# Finding the biaxial strain in the (10-10) plane that gives In2O3 (R-3c) a chosen minimum direct gap

The minimum direct gap of In2O3 (R-3c) should come to 1.052 eV, within 0.007 eV. The question is which biaxial strain in the (10-10) plane achieves this. Runs with PBE in GPAW are used to find out. The search is limited to -1, -0.5, 0, +0.5 and +1 %. Runs cannot be made at any other setting.

The first run is at +1 %. It gives 0.940 eV.

Run one sat at the edge of the available settings. It came out too low. The remaining candidates all lie on one side. Next is +0.5 %. Its value is 0.989 eV.

The last two runs suggest, on a straight line, a setting of about −0.14 %. The nearest available one is 0 %. At 0 %, the value is 1.036 eV.

The change helped but was not enough. A run further on, at −0.5 %, gives 1.055 eV.

That is close enough to 1.052 eV. No further runs are needed.